## Search over strain along [11-20] under uniaxial stress for a target Fermi velocity in TaS2 (R-3m)

We looked for the strain along [11-20] under uniaxial stress at which TaS2 (R-3m) has a Fermi velocity of 5.648 ×10⁵ m/s, to within 0.020 ×10⁵ m/s, using r2SCAN+D3(BJ) in VASP. Calculations could be set up at -3, -2, -1 and 0 % and at no other settings.

The first run, at 0 %, gave 5.319 ×10⁵ m/s. After the first run at the end of the range gave too low a value, the only settings left were on one side of it. We ran -1 % next. The result was 5.416 ×10⁵ m/s. A straight line through the last two runs reached the target at about -3.4 %. The nearest available setting was -3 %, which gave 5.649 ×10⁵ m/s. That result met the target of 5.648 ×10⁵ m/s, and no further runs were made.